## A target band gap among crystals of space group P1

Out of 10 crystals of space group P1, one with a band gap of 2.04 eV is sought, within 0.10 eV. Each candidate is calculated in turn with r2SCAN+D3(BJ) in GPAW. The known mean atomic masses of the candidates are listed below.

```
candidate,mean atomic mass (u)
P8Se11S,57
H2SO3,14
TiBrCl3,47
In4SeS3,79
Na6B2Se5S,42
GeSnSe2S2,69
Se5S,71
P8Se11O,57
Be4I5Br3,76
TeH2O3,30
```

The search relies on a trend seen in earlier results for crystals of space group P1. Those with a higher mean atomic mass mostly have a smaller band gap. First comes Na6B2Se5S, with a band gap of 2.45 eV. Too high. The search moves to a higher mean atomic mass and takes P8Se11S (57 u). Its result is 1.99 eV. That settles it: this is the crystal that was looked for.